Solving for pressure at a prescribed lattice parameter a of WMo3Te8 (Imm2)

The pressure is sought at which the lattice parameter a of WMo3Te8 (Imm2) comes to 3.5712 Å, within 0.0050 Å. The lattice parameter a is calculated with optB88-vdW in CP2K. The admissible settings are 0, 1.5, 3, 4.5 and 6 GPa, and no others.

First result, at 0 GPa, is 3.6186 Å.

Result so far: too high. Known relation: pressure usually shortens the lattice parameters. Next setting accordingly: 1.5 GPa. Value: 3.5923 Å.

By a straight line through the last two points, the target lies at about 2.7 GPa. Next run at 3 GPa, the nearest possible setting, gives 3.5678 Å.

This is close enough to the target, and the search ends here after three runs.

All runs described above are listed below in the order in which they were made.

```
pressure (GPa)   a (Å)
0               3.6186
1.5             3.5923
3               3.5678
```